Target band gap of NaLiS2 (P3m1): scan in share of S replaced by Se

At which share of S replaced by Se does NaLiS2 (P3m1) reach a band gap of 1.01 eV, within 0.04 eV? This is determined by calculations with SCAN in GPAW. Input structures: relaxed with PBE. Calculations are available only at 0, 25, 50, 75 and 100 %.

Run 1: 25 %, result 1.23 eV. The result is too high. A second point at 75 % is needed to establish the direction. It gives 0.81 eV. A straight line through the last two runs reaches the target at about 51 %. The nearest available setting is 50 %, which gives 0.98 eV. This is within the tolerance, and the search ends.